Searching crystals of space group Cm for a target formation energy

This search covers 9 crystals of space group Cm. The goal is a formation energy of -0.6429 eV/atom within 0.0200 eV/atom, and we calculate candidates one at a time using PET-OMat-S+D3(BJ) in UPET 0.3.1. From earlier calculations, the volume per atom is already known for every candidate:

```
candidate   volume per atom (Å³)
W4TeSe6S                   20.29
In2BiSbTe6                 31.08
Al2Ga2InN5                 11.79
BiSbTeSeS                  28.58
AlGa2Sb3                   28.92
ZnHgSe2                    25.92
AlGa5As2P4                 21.03
AlGaIn3As5                 26.12
InBi2SbS6                  23.66
```

Among crystals of space group Cm, a larger volume per atom has mostly gone with a higher formation energy in earlier results. We use that to guide the choice.

1. First up is In2BiSbTe6, with a formation energy of -0.2148 eV/atom.
2. The result is too high, so the next volume per atom should be smaller. W4TeSe6S has 20.29 Å³. It gives -0.5344 eV/atom.
3. The value lies above the target, and Al2Ga2InN5, whose volume per atom of 11.79 Å³ is smaller, is tried next. The result is -0.8390 eV/atom.

We are closing this search with no hit. Judging by the results so far and the rule we searched by, the volume per atom of the wanted crystal should lie between 11.79 Å³ and 20.29 Å³. None of the untried candidates has a volume per atom in that interval. The closest was W4TeSe6S, with -0.5344 eV/atom.